We search 14 crystals of space group Pm-3m that contain boron for a density of 4.41 g/cm³, within 0.30 g/cm³, calculating one candidate after another with SevenNet-l3i5 in SevenNet. For all candidates the mean atomic mass is known in advance:

```
candidate,mean atomic mass (u)
YRh3B,81.7
BaB6,28.9
LuRh3B,98.9
SrB6,21.8
LuB6,34.3
ScRh3B,72.9
LaRh3B,91.7
YB6,22.0
MgNi3B,42.2
NdB6,29.9
CeB6,29.3
CeIr3B,145.5
LaB6,29.1
CeRh3B,91.9
```

Earlier results for crystals of space group Pm-3m that contain boron show that those with a higher mean atomic mass mostly have a higher density. We use this to choose the next candidate.

Starting with CeIr3B, we get 15.37 g/cm³.

Too high. We move to a lower mean atomic mass and take YB6, with 22.0 u, which gives 3.70 g/cm³.

Drawing a line through the last two points, the target sits near a mean atomic mass of 29.5 u. CeB6 comes closest with 29.3 u and gives 4.88 g/cm³.

Since that is too high, we choose BaB6, with a lower mean atomic mass of 28.9 u, and obtain 4.29 g/cm³.

The search stops with this crystal, since it is the one we were looking for.